We sought the pressure at which the lattice parameter a of Zr2HfO6 (P-3m1) reaches 3.604 Å, within 0.002 Å, using SevenNet-l3i5 calculations in SevenNet. Runs can be carried out only at 0, 2, 4 and 8 GPa, with no intermediate settings.

The first run, at 0 GPa, gives 3.624 Å. It is known that pressure usually shortens the lattice parameters. As the value reached so far is too high, the search moves to the side this points to, where 2 GPa gives 3.614 Å. From a straight line through the last two points, the target should lie at roughly 4.0 GPa. The run at 4 GPa, the nearest setting available, yields 3.604 Å. The result lies close enough to 3.604 Å to fall within the tolerance, and no further runs are needed.